**Search over thickness of a film with (010) faces for a target mean nearest-neighbour distance in MoSiGe (Cmmm)**

Task for MoSiGe (Cmmm): tune the thickness of a film with (010) faces until the mean nearest-neighbour distance hits 2.5894 Å, within 0.0020 Å. All runs use PBE in GPAW 26.7.0. The setup allows runs at 4, 8.1, 12.1 and 16.2 Å and at no other settings.

At 4 Å the calculation returns 2.5582 Å. The first run sits at an end of the available settings and comes out too low. That leaves settings on one side only. Next is 12.1 Å, which gives 2.5904 Å. This meets the target of 2.5894 Å, so no further runs are needed.